Our goal is a crystal with a minimum direct gap of 0.9 eV, within 0.2 eV, among 16 crystals of two elements. With MS2 in GPAW, we calculate one candidate at a time until we find one. The crystal structures used here had been relaxed beforehand with rev-vdW-DF2. The mean atomic mass of every candidate is known in advance and is given in the following table.

| candidate | mean atomic mass (u) |
|---|---|
| Ge5O6 (P2_1/c) | 41.74 |
| WTe2 (P6_3/mmc) | 146.35 |
| WS2 (P6_3/mmc) | 82.65 |
| BN (P6_3/mmc) | 12.41 |
| SnSe2 (CdI2 type) | 92.22 |
| GeS (R3m) | 52.34 |
| WO2 (R3m) | 71.95 |
| MoTe2 (P6_3/mmc) | 117.05 |
| WSe2 (R3m) | 113.93 |
| AlN (P6_3/mmc) | 20.49 |
| BN (R3m) | 12.41 |
| PbO (P4/nmm) | 111.60 |
| GeS (wurtzite) | 52.34 |
| WS2 (R3m) | 82.65 |
| BN (wurtzite) | 12.41 |
| Sn5O6 (P2_1/c) | 62.69 |

Since earlier results for crystals of two elements show that those with a higher mean atomic mass mostly have a smaller minimum direct gap, we let the mean atomic mass guide our choice.

Our first choice is WO2. Its minimum direct gap is 1.6 eV. Too high. A crystal with a higher mean atomic mass should bring us closer, so we try WS2 (P6_3/mmc) with 82.65 u, which gives 1.9 eV. Contrary to the rule of thumb, WS2 (P6_3/mmc) takes us further from the target. Clearly the mean atomic mass does not decide everything, and the search goes on. Since we are above the target, the next candidate should have a higher mean atomic mass. We choose PbO, whose mean atomic mass is 111.60 u, and get 2.3 eV. The rule of thumb fails for PbO, whose result lies further from the target than before. The mean atomic mass alone does not settle the matter, and we carry on. Because the value is above the target, we look for a higher mean atomic mass and take WTe2 (146.35 u). Its result is 1.0 eV. That makes this crystal the one sought, and no further candidates need to be checked.